The question addressed was at what thickness of a film with (0001) faces the mean nearest-neighbour distance of Ru (hcp) would be 2.6134 Å, with a tolerance of 0.0050 Å. It was answered by a series of PBEsol calculations in CP2K. The calculations were restricted to 4.3, 8.6, 12.9 and 17.2 Å, and no other settings were available.

The first run, at 4.3 Å, gave 2.5140 Å. Because the opening run sat at an extreme of the range and its result fell short of the target, the search continued from the one side left open. Setting 8.6 Å was tried next and yielded 2.5896 Å. The direction of the last step was correct, but the target had not yet been reached. A run at 12.9 Å gave 2.5983 Å. The last step had gone in the right direction but not far enough, so the next run was made further on, at 17.2 Å. It gave 2.6119 Å. The value was within the tolerance, so the search concluded after four runs.